The question here was which of the 9 crystals of space group I-4 reaches a minimum direct gap of 1.52 eV to within 0.10 eV. I used PBE+D3(BJ) in GPAW 26.7.0 and calculated the candidates one after the other. All structures were taken from an earlier relaxation with PBE.

The table below lists the mean atomic mass of each candidate, which was already known.

| candidate | mean atomic mass (u) |
|---|---|
| Au2GePbSe4 | 123.71 |
| Ga5As4P | 67.93 |
| Ag2GePbSe4 | 101.43 |
| In2CdSe4 | 93.99 |
| LiCdPO4 | 30.62 |
| K2ZnSiSe4 | 60.94 |
| K2HgSiSe4 | 77.84 |
| BAsO4 | 24.95 |
| K2CdSiSe4 | 66.82 |

Earlier results for crystals of space group I-4 show that those with a higher mean atomic mass mostly have a smaller minimum direct gap. I used this to guide my choice.

For BAsO4, the first candidate, I got a minimum direct gap of 4.96 eV.

Because the result was too high, I looked for a higher mean atomic mass and chose In2CdSe4 at 93.99 u. I got 0.98 eV.

Using the last two results for a linear estimate, I expected the target at a mean atomic mass of about 84.62 u. Among the remaining crystals, K2HgSiSe4 with 77.84 u was the nearest, and its result was 1.47 eV.

This crystal matches the target of 1.52 eV within the tolerance, which ended my search.